### Searching among crystals that contain germanium for a chosen band gap

Among 10 crystals that contain germanium, the aim is one with a band gap of 0.262 eV, give or take 0.030 eV. The band gap is calculated with PBEsol in VASP 6.6.1 for one candidate after another. Already on hand for all candidates is the mean atomic mass, given below.

```
candidate,mean atomic mass (u)
MgCdGePbO6 (R3),51.25
Ti3Ir3Si2Ge (P-6),94.34
Ge3SnTe2Se2 (C2/m),93.72
VGeSnC (P3m1),63.57
CaGeO3 (cubic perovskite),32.14
Co2Si3Ge (Pn-3m),45.79
Si8GeSn3 (P1),54.45
Y2MoGeS8 (I-4m2),50.24
Si5GeN8 (R-3m),23.22
Ge4Sn5C (R3m),89.61
```

Previous results offer a hint for crystals that contain germanium: where the mean atomic mass is higher, the band gap is mostly smaller.

To begin, Si5GeN8 is calculated. Its band gap is 2.334 eV.

Above the target, then. Next in line is Ti3Ir3Si2Ge, chosen for its higher mean atomic mass of 94.34 u, and it gives 0.000 eV.

Going by a straight line through the last two results, the target should sit at a mean atomic mass of about 86.36 u. Next comes Ge4Sn5C (89.61 u), giving 0.000 eV.

Below the target, then. Next in line is VGeSnC, chosen for its lower mean atomic mass of 63.57 u, and it gives 0.000 eV.

To bring the value up, a crystal with a lower mean atomic mass is chosen: Si8GeSn3, at 54.45 u. It gives 0.245 eV.

This crystal fits, and the search ends here.